We search 10 crystals of space group Amm2 for one with an effective electron mass of 0.043 mₑ. A deviation of up to 0.010 mₑ is accepted. Each candidate is calculated in turn with r2SCAN in GPAW. The following table lists the band gap of the candidates. Each value is taken from earlier calculations.

| candidate | band gap (eV) |
|---|---|
| NaLiMg2F6 | 8.057 |
| Ba3SrSn2O8 | 3.442 |
| Ag5PS4Cl2 | 1.821 |
| KHf2BiO6 | 4.098 |
| Na2AlGaF8 | 6.611 |
| Al4As3P | 1.655 |
| Al3InP4 | 1.706 |
| Be3CdSeS3 | 2.037 |
| VIn2PO8 | 3.547 |
| Ga3InAs4 | 0.417 |

We use a rule from earlier results for crystals of space group Amm2. In these crystals, the effective electron mass mostly rises with the band gap. So a larger band gap points to a larger effective electron mass.

We start with Ba3SrSn2O8. The calculation gives 0.386 mₑ.

This result is too high. A crystal with a smaller band gap is tried next. That is Ga3InAs4, with a band gap of 0.417 eV. It gives 0.036 mₑ.

The search is complete. Ga3InAs4 reaches 0.036 mₑ, within the tolerance.